Search over biaxial strain in the (001) plane for Ge4Se3S (Pm). Goal: minimum direct gap 1.509 eV ± 0.010 eV. Each run uses HSE06@PBE in GPAW 26.7.0. Structures: relaxed with rev-vdW-DF2 prior to these calculations. Runs are available only at -1, -0.5, 0, +0.5 and +1 %.

The first run, at 0 %, gives 1.586 eV. Since the value is too high and a single run gives no direction, the next run is at -0.5 %. Result: 1.503 eV. This meets the target of 1.509 eV within tolerance, so no further runs are needed.